**Choosing pressure to set the mean nearest-neighbour distance of Si6GeSn (R3m)**

Using GFN1-xTB in tblite, I look for the pressure at which Si6GeSn (R3m) reaches a mean nearest-neighbour distance of 2.415 Å, within 0.001 Å. Runs are available at 0, 1, 2 and 3 GPa and at no other settings.

The first run, at 0 GPa, gives 2.442 Å. My current result is too high, and pressure usually brings the atoms closer together. I therefore chose 1 GPa and obtained 2.432 Å. A straight line through the last two runs reaches the target at about 2.7 GPa. The nearest available setting is 3 GPa, which gives 2.414 Å. It matches the target of 2.415 Å within the tolerance. Search complete.